# The formation energy across crystals that contain niobium and the search for a target value

Among 12 crystals that contain niobium, which one reaches a formation energy of -0.59 eV/atom, within 0.10 eV/atom? We calculate the formation energy with r2SCAN in GPAW, candidate by candidate. The mean atomic mass is available for all candidates:

| candidate | mean atomic mass (u) |
|---|---|
| TaNbAsP (Cm) | 94.94 |
| Sc2TaNbO8 (C222) | 40.98 |
| NbMoC2 (P4/mmm) | 53.22 |
| BaSrScNbO6 (R3) | 45.88 |
| Zr2Ta5NbSi4 (Cmm2) | 107.70 |
| Ti2NbVN4 (C2/m) | 36.95 |
| NbWSi4 (Cmme) | 64.85 |
| TaNb3N4 (Imm2) | 64.46 |
| Nb6AsC5 (P-31m) | 57.70 |
| TaNbN2 (P-6) | 75.47 |
| Nb6BiSb (Pm-3) | 111.02 |
| Ba3NbSn2O9 (P-3m1) | 59.09 |

Among crystals that contain niobium, a higher mean atomic mass mostly goes with a higher formation energy. Earlier results show this. It guides which candidate to try next. We calculate Sc2TaNbO8 first. Its formation energy is -3.40 eV/atom. We are below the target. We pick a crystal with a higher mean atomic mass. That is TaNbAsP, with 94.94 u, and it gives -0.89 eV/atom. The linear estimate from the last two results is a mean atomic mass of about 101.39 u. Among the remaining candidates, Zr2Ta5NbSi4 is nearest, with 107.70 u. The result is -0.65 eV/atom. That crystal meets the target of -0.59 eV/atom. The search ends after three runs.